## Finding the thickness of a film with (100) faces that gives Al2SbAs (P-4m2) the band gap we want

For Al2SbAs (P-4m2), we look for the thickness of a film with (100) faces that brings the band gap to 0.628 eV, within 0.030 eV. Each run uses PBE in VASP. We can only run calculations at 6.4, 10.6, 14.8 and 19.1 Å, so those are the settings we have to work with.

We begin with 6.4 Å, which gives 0.000 eV. Starting at an end of the range, we get a value that is too low. That leaves one direction to search in. 14.8 Å comes next and gives 0.526 eV. We move in the right direction, just not far enough. Next comes 19.1 Å, and it gives 0.630 eV. Close enough: the result sits within the tolerance, so the search ends here.